Which of these 13 films that contain ruthenium comes to a net spin moment per atom of 1.60 μB, within 0.06 μB? Each is calculated in turn with PBE using VASP.

The candidates and their densities of states near the Fermi level, as found in earlier calculations, are these:

| candidate | crystal structure | film | DOS within 0.2 eV of the Fermi level (states/eV per atom) |
|---|---|---|---|
| Fe3Ni5Ru2(110) | – | 9 Å, Ru at the surface | 1.070 |
| TiTaCoRu(110) | P4mm | 4.4 Å | 0.829 |
| CoNi3PtRu(100) | – | 13 Å, Ru at the surface | 1.415 |
| FeRu(110) | CsCl type | 10.5 Å | 1.449 |
| GaRu3(0001) | P6_3/mmc | 6.5 Å | 1.214 |
| Al2Fe3Ru3(110) | – | 8 Å, Ru at the surface | 1.054 |
| Co5Ru(001) | P2/m | 18.6 Å | 1.258 |
| Co4Ru(10-10) | – | 11 Å, Ru at the surface | 1.174 |
| Fe2Ru(100) | Fmmm | 4.3 Å | 1.733 |
| Zr2Ir3Ru3(111) | – | 9 Å, Ru at the surface | 1.226 |
| Ba2RuO4(001) | I4/mmm | 20.4 Å | 0.508 |
| Fe2Ni5Ru3(110) | – | 9 Å, Fe at the surface | 1.298 |
| FeCoRu(001) | – | 12 Å, Ru at the surface | 1.422 |

The choice of candidate follows a pattern seen earlier for films that contain ruthenium. Where the density of states near the Fermi level is higher, the net spin moment per atom is mostly larger as well.

First comes Ba2RuO4(001), whose net spin moment per atom is 0.22 μB. The result is below the target. We turn to Co4Ru(10-10), whose density of states near the Fermi level is higher at 1.174 states/eV per atom, and obtain 1.36 μB. A straight line through the last two results puts the target at a density of states near the Fermi level of about 1.314 states/eV per atom. Of the remaining candidates, Fe2Ni5Ru3(110) comes nearest, with 1.298 states/eV per atom, and it gives 0.80 μB. The calculation for Fe2Ni5Ru3(110) moved away from the target. The density of states near the Fermi level is therefore not the only guide, but the search goes on. Since the value falls short of the target, Fe2Ru(100) follows, with a higher density of states near the Fermi level of 1.733 states/eV per atom. It yields 1.81 μB. Since the value exceeds the target, FeRu(110) follows, with a lower density of states near the Fermi level of 1.449 states/eV per atom. It yields 1.58 μB. This crystal is therefore the one sought, and the search ends after five runs.